The pressure that gives PdMoTe4 (P-3m1) a chosen lattice parameter c

The target is a lattice parameter c of 11.63 Å for PdMoTe4 (P-3m1), with a tolerance of 0.01 Å. The setting varied is the pressure. Each run uses LDA in SIESTA 5.4.2. Calculations could be carried out at 0, 0.5, 1, 1.5 and 2 GPa and at no other settings.

We begin at 0.5 GPa. The result is 11.75 Å.

The value obtained so far is too high. Since pressure usually shortens the lattice parameters, the search moves to 1.5 GPa. This run gives 11.63 Å. The tolerance is met, and the search stops after two runs.